This exercise finds the biaxial strain in the (001) plane giving Ti2Si3Ge (P2/c) a density of 4.962 g/cm³, within 0.020 g/cm³. All runs are PBEsol calculations in VASP. The calculations can be set up for the following settings and no others: -2, -1, 0, +1 and +2 %.

The search begins at 0 %, with a result of 4.917 g/cm³.

The value so far is too low. Since stretching a crystal usually lowers its density, the next run uses -1 %. It gives 5.005 g/cm³.

No available setting meets the target of 4.962 g/cm³. It lies between the results for the neighbouring settings -1 % and 0 %, but both miss the tolerance. The best of the two is -1 %, which gives 5.005 g/cm³. Linear interpolation places the target near -0.5 %.